### Finding the pressure that gives KNaH4N2 (Pm) the wanted minimum direct gap

Using HSE06@PBE in GPAW, we look for the pressure at which the minimum direct gap of KNaH4N2 (Pm) equals 3.46 eV to within 0.02 eV. The structures used here were not relaxed with the same method: they had been relaxed with r2SCAN beforehand. Keep in mind that calculations are available only at 0, 1.5, 3 and 4.5 GPa, so the answer has to be one of these settings.

The first run, at 4.5 GPa, gives 3.59 eV.

Result of the first run, at an extreme setting: too high. Settings on one side are therefore excluded, and 3 GPa is run next. It gives 3.47 eV. The run at 3 GPa gives 3.47 eV and meets the target of 3.46 eV, after two runs.